The pressure that gives MgZnSeS (P3m1) a chosen lattice parameter c

Here, SevenNet-0 calculations in SevenNet locate the pressure that gives MgZnSeS (P3m1) a lattice parameter c of 12.828 Å to within 0.020 Å. Only the settings 0, 1.5, 3 and 6 GPa are available for this search.

The search begins at 0 GPa, which yields 13.221 Å. So far the result is too high, and pressure usually shortens the lattice parameters. The next run therefore uses 1.5 GPa and yields 13.116 Å. The last two runs, joined by a straight line, point to about 5.6 GPa. The search takes 6 GPa, the nearest available, and obtains 12.828 Å. The value falls within the tolerance of the target, which ends the search.